### Finding the strain along [110] under uniaxial stress at which GaAs (zinc blende) has the desired volume per atom

Calculations with PBE, run in GPAW, are used to find the strain along [110] under uniaxial stress that gives GaAs (zinc blende) a volume per atom of 24.57 Å³ within 0.03 Å³. Only the settings 0, +1.5, +3 and +4.5 % are available for runs.

The initial run at 0 % gives a value of 23.98 Å³. As stretching a crystal usually gives it more volume, and the present result is too low, the setting +1.5 % lies on the appropriate side. Its run gives 24.18 Å³.

The last two runs, joined by a straight line, point to about +4.4 %. At +4.5 %, the nearest setting available, the result is 24.57 Å³. This agrees with the target of 24.57 Å³ within the tolerance. The search stops.